## Band gap of Zn2CdHgS4 (P3m1) as a function of thickness of a film with (11-20) faces

We want to know the thickness of a film with (11-20) faces at which Zn2CdHgS4 (P3m1) has a band gap of 2.57 eV, to within 0.05 eV. The runs below were done with PBE in GPAW. The crystal structures were relaxed beforehand with a different method, PBEsol. Results can be looked up for the settings 3.9, 5.9, 7.9 and 9.8 Å, but not for any intermediate setting.

Starting at 9.8 Å, we obtain 1.62 eV. With the first run at the edge of the range and its value too low, there is just one direction left. We continue with 5.9 Å and obtain 2.07 eV.

That moved in the right direction but fell short, so we go on to 3.9 Å and get 2.59 eV. With this result the target of 2.57 eV is met, and the search ends.

The runs described so far are summarised below, in the order in which they were made.

```
thickness (Å)	band gap (eV)
9.8	1.62
5.9	2.07
3.9	2.59
```